At which pressure would the volume per atom of Si (diamond) come to 20.246 Å³, within 0.020 Å³? We answered this with SCC-DFTB runs in DFTB+ 25.1. Only the settings 0, 0.5, 1 and 1.5 GPa were accessible to the calculations.

A first run at 0 GPa gave 20.342 Å³.

So far the value had been too high. As pressure lowers the volume per atom, the search continued at 0.5 GPa, where the result was 20.239 Å³.

That result lay close enough to the target of 20.246 Å³, so no further runs were made.

Interpolating between runs, exactly 20.246 Å³ would have been reached at about 0.466 GPa.